**Tuning the mean nearest-neighbour distance of MnCo7 (P4/mmm) through the biaxial strain in the (001) plane**

The task was to set the biaxial strain in the (001) plane so that MnCo7 (P4/mmm) had a mean nearest-neighbour distance of 2.4354 Å, within 0.0005 Å. Calculations with MEAM in LAMMPS 22 Jul 2025 answered it. We could run the calculations at 0, +1, +2 and +3 % and at no other settings.

First we tried +2 %. That gave 2.4404 Å. So far the result was too high. It is known that stretching a crystal usually moves its atoms apart. That pointed to 0 % as the next setting. The run gave 2.4339 Å.

The target lay between the results at 0 % and +2 %. So we tried +1 %, between them. It gave 2.4363 Å. Results for the neighbouring settings 0 % and +1 % bracketed the target of 2.4354 Å. Neither was close enough. The best was +1 %, with 2.4363 Å. A straight line between the two results hit the target at about +0.6 %. No setting was found.

Here is the full record of runs, from first to last.

```
strain (%)  mean nearest-neighbour distance (Å)
2                                        2.4404
0                                        2.4339
1                                        2.4363
```